We look for a density of states near the Fermi level of 0.345 states/eV per atom, within 0.030 states/eV per atom, among 14 films that contain titanium. Each candidate is calculated in turn with r2SCAN in the unnamed plane-wave code. For each candidate, the mean nearest-neighbour distance is already available from earlier work. The table lists them.

| candidate | crystal structure | film | mean nearest-neighbour distance (Å) |
|---|---|---|---|
| TiB2(10-11) | P6/mmm | 10.1 Å | 1.92 |
| TiTaSi4(110) | – | 8 Å, Si at the surface | 2.51 |
| Ti2SiC(010) | Pmc2_1 | 14.1 Å | 2.19 |
| ZrTiVN3(11-20) | P3m1 | 6.1 Å | 1.99 |
| TiWPC(11-20) | R3m | 4.7 Å | 2.19 |
| TiNbCN(010) | C2/m | 7.7 Å | 2.08 |
| Ti2PdSi2Ge(010) | – | 9 Å, Pd at the surface | 2.55 |
| Ti2SiGe(010) | C2/m | 5.4 Å | 2.63 |
| HfTi3B2C2(100) | – | 9 Å, Hf at the surface | 2.02 |
| Zr2TiN3(10-10) | – | 8 Å, Ti at the surface | 2.20 |
| TiNb3C2N2(11-20) | P-6m2 | 6.1 Å | 2.05 |
| TiNbB2(010) | Amm2 | 8.2 Å | 2.05 |
| TiNbMo2(010) | Imm2 | 4.5 Å | 2.57 |
| Ti4Al3(0001) | P6_3/m | 6.7 Å | 2.74 |

Among films that contain titanium, a larger mean nearest-neighbour distance has mostly gone with a higher density of states near the Fermi level in earlier results. The search uses this to pick candidates. The first candidate is TiNbCN(010), with a density of states near the Fermi level of 0.411 states/eV per atom. That is above the target, so the next candidate has a smaller mean nearest-neighbour distance: HfTi3B2C2(100), at 2.02 Å. It gives 0.361 states/eV per atom. The result is within the tolerance. This is the crystal we were searching for.